The aim is to find, among 12 crystals of space group F-43m, a crystal whose bulk modulus is 166.9 GPa within 6.0 GPa. Each candidate is calculated in turn with PBE in VASP 6.6.1.

The following values of volume per atom for the candidates come from earlier calculations.

<table>
<tr><th>candidate</th><th>volume per atom (Å³)</th></tr>
<tr><td>KAgSnF6</td><td>19.47</td></tr>
<tr><td>Li4ZnCdCl8</td><td>21.34</td></tr>
<tr><td>KAgSiF6</td><td>16.33</td></tr>
<tr><td>AlCuWMo</td><td>14.89</td></tr>
<tr><td>AlCu2Ru</td><td>12.96</td></tr>
<tr><td>KAgGeF6</td><td>17.46</td></tr>
<tr><td>CsRbCaZnBr6</td><td>34.03</td></tr>
<tr><td>MnAlCoSi</td><td>11.19</td></tr>
<tr><td>HfSiO4</td><td>23.35</td></tr>
<tr><td>Li2InPt</td><td>16.23</td></tr>
<tr><td>CsLiMoO4</td><td>22.09</td></tr>
<tr><td>Na2CdSi</td><td>21.16</td></tr>
</table>

For crystals of space group F-43m, earlier results show that the bulk modulus is mostly lower when the volume per atom is larger, so the next candidate is chosen with that in mind.

Calculated first, KAgSiF6 gives a bulk modulus of 39.1 GPa.

Too low, so the search moves to a smaller volume per atom. MnAlCoSi, at 11.19 Å³, gives 207.2 GPa.

Linear estimate from the last two results: a volume per atom of about 12.42 Å³. The closest remaining candidate is AlCu2Ru, at 12.96 Å³, giving 167.3 GPa.

It is therefore the crystal that was sought, and no further candidates need checking.